We look for the pressure that brings the volume per atom of WMoTe2S2 (P-6m2) to 19.679 Å³, allowing a deviation of 0.080 Å³. The runs are PBE+D3(BJ) calculations carried out in GPAW. Calculations are available only at 0, 2, 4 and 6 GPa, so the answer has to be chosen from among these settings.

At 0 GPa, the first run gives a value of 20.390 Å³. We know that pressure lowers the volume per atom. With the value so far too high, this tells us to continue with 2 GPa, and that run yields 19.706 Å³. That is close enough to the target, and the search is complete after two runs.